Tuning of the density of Hf3N2 (R-3m) by share of Hf replaced by Zr

Sought is the share of Hf replaced by Zr at which Hf3N2 (R-3m) has a density of 12.6 g/cm³, within 0.3 g/cm³. Calculations with PET-MAD-S 1.6 in UPET are used. The settings available for runs are limited to 0, 16.7, 66.7, 83.3 and 100 %.

The calculation at 66.7 % yields 8.9 g/cm³. Since the result is too low and one run does not show the direction, 100 % is tried next. The result is 6.7 g/cm³. A linear estimate from the last two runs puts the target near 11 %. At 16.7 %, the closest setting available, 12.4 g/cm³ is obtained. The target of 12.6 g/cm³ is thus met within the tolerance, and the search is concluded after three runs.